This record follows a search through 8 crystals with the half-Heusler structure for a lattice parameter a of 6.45 Å, within 0.03 Å. Each candidate is calculated in turn with MACE-MPA-0+D3(BJ), using MACE. The table below gives the mean atomic mass of every candidate, which is known beforehand.

```
candidate,mean atomic mass (u)
ScAuSn,120.21
TiNiGe,59.73
YNiBi,118.86
LiInSi,49.95
NbFeSb,90.17
YPtBi,164.32
TiNiSi,44.88
LiAlSi,20.67
```

We rely on a trend seen in earlier results for crystals with the half-Heusler structure. Those with a higher mean atomic mass mostly have a larger lattice parameter a.

The first candidate is YPtBi, whose lattice parameter a comes out at 6.65 Å. Since the result exceeds the target, the next choice is YNiBi, whose mean atomic mass of 118.86 u is lower. It yields 6.43 Å. This is the crystal we were looking for, and the search ends here.